# Pressure required for a target volume per atom in AlGaIn2N4 (P3m1)

AlGaIn2N4 (P3m1): the pressure is sought at which the volume per atom equals 13.0 Å³ within 0.1 Å³. Runs use PBE in VASP 6.6.1. Runs are available only at 0, 3, 6, 9 and 12 GPa.

The first run, at 9 GPa, gives 12.8 Å³.
The result so far is too low, and pressure lowers the volume per atom. This points to 6 GPa, which gives 13.1 Å³.
The target was 13.0 Å³. This result is within tolerance, and the search stops here.